Using LDA in the unnamed plane-wave code, the change in volume per atom is calculated for one candidate after another, in order to find which of 13 selenium-doped crystals reaches −1.268 % within 0.300 %.

Earlier calculations provide the distance to the site's neighbours for every candidate, as shown below.

<table>
<tr><th>candidate</th><th>crystal structure</th><th>defect</th><th>mean distance to neighbours (Å)</th></tr>
<tr><td>SrCuSO</td><td>Pm</td><td>Se-doped, cell of 32 atoms</td><td>2.246</td></tr>
<tr><td>Ru2PS2Br</td><td>P2_1</td><td>Se-doped, cell of 24 atoms</td><td>2.437</td></tr>
<tr><td>Cs2Nb2I3Br3</td><td>Amm2</td><td>Se-doped, cell of 30 atoms</td><td>2.587</td></tr>
<tr><td>InAs</td><td>rock salt</td><td>Se-doped, cell of 32 atoms</td><td>2.837</td></tr>
<tr><td>Ga2BP3</td><td>Cc</td><td>Se-doped, cell of 36 atoms</td><td>2.117</td></tr>
<tr><td>Zr3Hf3C2N2</td><td>Pm</td><td>Se-doped, cell of 30 atoms</td><td>2.493</td></tr>
<tr><td>Hg2AsI</td><td>R3m</td><td>Se-doped, cell of 28 atoms</td><td>2.695</td></tr>
<tr><td>Al3Ga3Sb5As</td><td>Cm</td><td>Se-doped, cell of 24 atoms</td><td>2.581</td></tr>
<tr><td>Nb2VWO8</td><td>P2/m</td><td>Se-doped, cell of 24 atoms</td><td>2.405</td></tr>
<tr><td>Sr2Cu3Cl2O4</td><td>I4/mmm</td><td>Se-doped, cell of 33 atoms</td><td>2.918</td></tr>
<tr><td>BaPtP</td><td>P2_13</td><td>Se-doped, cell of 48 atoms</td><td>2.528</td></tr>
<tr><td>Ga4PN3</td><td>P-43m</td><td>Se-doped, cell of 32 atoms</td><td>2.418</td></tr>
<tr><td>MgSnTeS</td><td>R3m</td><td>Se-doped, cell of 52 atoms</td><td>2.724</td></tr>
</table>

The choice is guided by earlier results for selenium-doped crystals: where the distance to the site's neighbours is larger, the change in volume per atom mostly takes a smaller value.

The first crystal calculated is Se-doped SrCuSO, with a result of 0.654 %.

The result lies above the target. The next choice is therefore Se-doped Ga4PN3, whose distance to the site's neighbours of 2.418 Å is larger. Its result is 4.569 %.

The value for Se-doped Ga4PN3 departs from the target, contrary to expectation from the distance to the site's neighbours. Other factors evidently play a part. The search proceeds. Since the value is too high, a candidate with a larger distance to the site's neighbours is chosen, namely Se-doped Sr2Cu3Cl2O4 (2.918 Å). The calculation gives −1.332 %.

The search is thus complete: this crystal meets the requirement within the tolerance.